Biaxial strain in the (100) plane as a means of adjusting the density of CoNiCu (Imm2)

The question was at which biaxial strain in the (100) plane the density of CoNiCu (Imm2) comes to 8.987 g/cm³, within 0.030 g/cm³. We answered it with PBEsol calculations in VASP 6.6.1. Only the settings -1.5, 0, +1.5 and +3 % can be computed.

A first calculation at 0 % yielded 9.378 g/cm³. So far the result is too high. It is known that stretching a crystal usually lowers its density. The search therefore moves to +1.5 %. There the value is 9.192 g/cm³. A linear estimate from the last two runs places the target near +3.2 %. We used the nearest available setting, +3 %, and obtained 9.000 g/cm³. This lies within the tolerance of the target value. No further runs are needed.